# The biaxial strain in the (001) plane at which Ti3NbO8 (C2/m) attains a given strain normal to the plane

The question is at which biaxial strain in the (001) plane the strain normal to the plane of Ti3NbO8 (C2/m) reaches 2.685 %, within 0.300 %. Calculations with PET-OMat-S in UPET 0.3.1 provide the answer. Only the settings -2.4, -1.2, +1.2 and +2.4 % can be examined, as the runs are restricted to these values.

The search begins at -1.2 %, where the value is 1.442 %. Because a crystal that is stretched in a plane usually gets thinner across it, a result that is too low points to the side of the range where -2.4 % lies, and the run at that setting gave 2.833 %. That result falls within the tolerance, which brought the search to an end. Exactly 2.685 % would correspond, by interpolation between the runs, to roughly -2.27 %.